This search looks through 9 crystals of 5 elements for a formation energy of -2.70 eV/atom, within 0.10 eV/atom. I ran PBE calculations in the unnamed code for one candidate after another.

I start from the volume per atom of the candidates, which earlier calculations have already determined. The values are listed below.

| candidate | structure | volume per atom (Å³) |
|---|---|---|
| BaSrZrHfO6 | P2/m | 14.611 |
| MnCdCu4Sn2S8 | Amm2 | 21.250 |
| Al6NiRh3IrRu | Fmmm | 13.340 |
| AlGa4Sb3AsP | Cm | 26.634 |
| NaBe2BO3F2 | R32 | 11.207 |
| Zn3Pb3TeSe3S2 | P31m | 30.216 |
| La4Sb2BrClF4 | Pmm2 | 22.949 |
| AlGa2In2As2P3 | Cm | 24.035 |
| AlInHgSe2O2 | C2 | 23.786 |

To choose among the candidates, I rely on earlier results for crystals of 5 elements, which show that those with a larger volume per atom mostly have a higher formation energy.

I began with MnCdCu4Sn2S8, whose formation energy I calculated as -0.42 eV/atom. Since the value exceeds the target, I took NaBe2BO3F2, whose volume per atom is smaller at 11.207 Å³. The result was -2.76 eV/atom. This crystal is the one I was looking for.